### Finding the biaxial strain in the (001) plane that gives Ni7PtSiGe7 (Cm) a chosen volume per atom

For Ni7PtSiGe7 (Cm) we are looking for the biaxial strain in the (001) plane that gives a volume per atom of 13.44 Å³, with a tolerance of 0.02 Å³. The calculations use r2SCAN in the unnamed code. Keep in mind that runs are possible only at -1.6, -0.8, 0, +0.8 and +1.6 %, and at no other setting.

First we try 0 %. The result is 13.54 Å³. The value so far is too high. We know that stretching a crystal usually gives it more volume, so the next setting should be on the side this points to. That is −1.6 %, and it gives 13.33 Å³.

From the last two runs, a linear estimate says about −0.76 %. We go to −0.8 %, as close as we can get, and the result is 13.43 Å³. Close enough, so no further runs are needed.